The question to be answered is which of 12 crystals of space group Pmmm has a maximum atomic spin moment of 1.621 μB, within 0.070 μB. The maximum atomic spin moment is calculated for one candidate at a time with LDA (VWN) in FLEUR. The crystal structures had been relaxed with PBE before these calculations were made. The following values of the density of states near the Fermi level are available from earlier calculations.

| candidate | DOS within 0.2 eV of the Fermi level (states/eV per atom) |
|---|---|
| MnFe2Co | 2.0 |
| GdZn3 | 0.9 |
| FeNiPdPt | 0.9 |
| FeCoNiPt | 0.8 |
| CoPdPtRu | 1.6 |
| MnFeNi2 | 1.1 |
| CoNiPdPt | 1.5 |
| CoNi2Cu3 | 0.9 |
| MnFeNiPt | 1.3 |
| CoAgPdPt | 1.6 |
| FeNiPtRe | 1.4 |
| MnCoPdPt | 1.3 |

For crystals of space group Pmmm, earlier results indicate that the maximum atomic spin moment is mostly smaller where the density of states near the Fermi level is higher. This trend is used in choosing the next candidate.

The first candidate chosen is FeCoNiPt. Its maximum atomic spin moment is calculated as 2.853 μB. Since the result exceeds the target, the next candidate should have a higher density of states near the Fermi level. MnFeNi2 is chosen (1.1 states/eV per atom), and 3.069 μB is obtained. The result for MnFeNi2 has moved away from the target, contrary to the rule of thumb, so the density of states near the Fermi level is evidently not all that matters. The search is nevertheless continued. A value above the target calls for a crystal with a higher density of states near the Fermi level. The choice falls on FeNiPtRe (1.4 states/eV per atom), which yields 1.714 μB. This is too high, so a crystal with a higher density of states near the Fermi level is taken next: CoNiPdPt, whose density of states near the Fermi level is 1.5 states/eV per atom. It gives 1.951 μB. The outcome for CoNiPdPt moves away from the target, so the density of states near the Fermi level is seen to be an imperfect guide. The search is continued with the remaining candidates. Since the result exceeds the target, the next candidate should have a higher density of states near the Fermi level. CoPdPtRu is chosen (1.6 states/eV per atom), and 1.652 μB is obtained. Since the target of 1.621 μB is met within the tolerance, this crystal is taken as the answer.